The task is to find, among 15 crystals of space group I-4m2, a crystal with a Young's modulus of 254.25 GPa, give or take 10.00 GPa. Calculations with PET-MAD-S 1.6, carried out in UPET 0.3.1, are made for one candidate after another.

The volume per atom of every candidate is already known from earlier calculations, as the following table shows.

| candidate | volume per atom (Å³) |
|---|---|
| In2CuBiSe2 | 28.7 |
| Al3Ga2As4P | 22.4 |
| Al2InAs2P | 23.8 |
| ZnHg2Te3 | 33.0 |
| Mg5TeS4 | 24.6 |
| Zr2Hf2CN2 | 13.9 |
| AlGa2N3 | 11.1 |
| Zn3Be2Se4S | 19.8 |
| Al2GaAs2P | 22.1 |
| YSc2AlGa4N8 | 12.8 |
| Mg3Be2Se4S | 21.7 |
| GaIn2As3 | 26.5 |
| TiMoC | 12.9 |
| GaB2P3 | 14.2 |
| Si3Ge5Pb2 | 25.2 |

Since earlier results for crystals of space group I-4m2 show that a larger volume per atom mostly goes with a lower Young's modulus, the volume per atom of each candidate serves as a guide in choosing which one to try. Taking Si3Ge5Pb2 first, we obtain 80.79 GPa. That result is too low, so a crystal with a smaller volume per atom comes next: Zr2Hf2CN2, whose volume per atom is 13.9 Å³. It gives 331.02 GPa. A linear estimate from the last two results places the target at a volume per atom of roughly 17.4 Å³. Among those left, Zn3Be2Se4S, with 19.8 Å³, is nearest, and its result is 99.93 GPa. The linear estimate based on the two most recent results is a volume per atom of about 15.9 Å³. GaB2P3 comes closest among the remaining crystals, at 14.2 Å³, and gives 249.49 GPa. This crystal is therefore the one the search was looking for.